Finding the shear strain between [100] and [010] that gives Mg3ZnO4 (C2/m) the wanted mean nearest-neighbour distance

We look for the shear strain between [100] and [010] at which Mg3ZnO4 (C2/m) has a mean nearest-neighbour distance of 2.054 Å, within 0.003 Å, and run PET-OMAD-S+D3(BJ) calculations in UPET 0.3.1 to find it. The workflow accepts only 0, +2.25, +4.5 and +6.75 % as settings, so the answer has to come from this list.

We start at +6.75 % and get 2.033 Å. Our first run sits at an extreme setting, and its value comes out too low. Only settings on one side remain, so we try +4.5 % next, which gives 2.054 Å. This lies within the tolerance, so the search stops here after two runs.